**Finding the biaxial strain in the (111) plane that gives KNbH3 (cubic perovskite) the wanted strain normal to the plane**

This entry tracks the search for the biaxial strain in the (111) plane that brings the strain normal to the plane of KNbH3 (cubic perovskite) to -0.53 %, within 0.10 %, using PBE calculations in VASP 6.6.1. Keep in mind that results exist only at -2, -1, +1 and +2 %.

The first run, at -2 %, gives 1.09 %.
So far the result is too high. We know that a crystal that is stretched in a plane usually gets thinner across it, so the search moves to +1 %. That run gives -0.50 %.
That counts as a match for the target, and the search ends here after two runs.